Calculations with SevenNet-l3i5 in SevenNet were used to locate the pressure at which the volume per atom of AlBiAsP (Pmm2) came to 27.7 Å³, within 0.1 Å³. Only the settings 0, 0.5, 1 and 2 GPa were available for the calculations.

The starting point was 0 GPa, with a result of 28.2 Å³.

The result was too high, so the next setting was taken on the side indicated by the relation that pressure lowers the volume per atom. 1 GPa was then calculated, giving 27.7 Å³.

The target of 27.7 Å³ was thus met within the tolerance, and no further runs were made.